Locating a specified effective electron mass among crystals that contain indium

This memo records a search among 12 crystals that contain indium for an effective electron mass of 0.48 mₑ within 0.02 mₑ, calculating one candidate at a time with r2SCAN+rVV10 in VASP. Structural relaxation was done separately, with PBEsol, prior to these calculations.

Known band gaps of the candidates, from earlier calculations, are as follows.

```json
[
  {"candidate": "Y2ScInN4", "structure": "R3m", "band gap (eV)": 1.2},
  {"candidate": "RbInH4", "structure": "I-4m2", "band gap (eV)": 3.8},
  {"candidate": "ScInN2", "structure": "C2/m", "band gap (eV)": 1.6},
  {"candidate": "GaInP2", "structure": "P3m1", "band gap (eV)": 1.0},
  {"candidate": "In4AsP3", "structure": "P3m1", "band gap (eV)": 0.8},
  {"candidate": "InTlTe2", "structure": "I4/mcm", "band gap (eV)": 0.5},
  {"candidate": "ScInSi2O7", "structure": "C2", "band gap (eV)": 4.2},
  {"candidate": "AlIn4P5", "structure": "R3m", "band gap (eV)": 1.4},
  {"candidate": "ScInO3", "structure": "P6_3/mmc", "band gap (eV)": 2.9},
  {"candidate": "ScInSe3", "structure": "P6_3/mmc", "band gap (eV)": 0.6},
  {"candidate": "In2S3", "structure": "Cc", "band gap (eV)": 2.1},
  {"candidate": "AlInAg2Te4", "structure": "I-4", "band gap (eV)": 1.1}
]
```

Among crystals that contain indium, band gap and effective electron mass mostly rise together in earlier results: a larger band gap goes with a larger effective electron mass. The search uses this. Starting with ScInSe3, the calculated effective electron mass is 0.10 mₑ. Since the value falls short of the target, RbInH4 is chosen next for its larger band gap of 3.8 eV. Result: 0.40 mₑ. The result is below the target, so the next candidate has a larger band gap: ScInSi2O7 (C2), at 4.2 eV. It gives 0.53 mₑ. The band gap window set by the results and the search rule, 3.8 eV to 4.2 eV, contains no untried candidate, so the search ends without a match. The closest result was for ScInSi2O7 (C2), which gave 0.53 mₑ.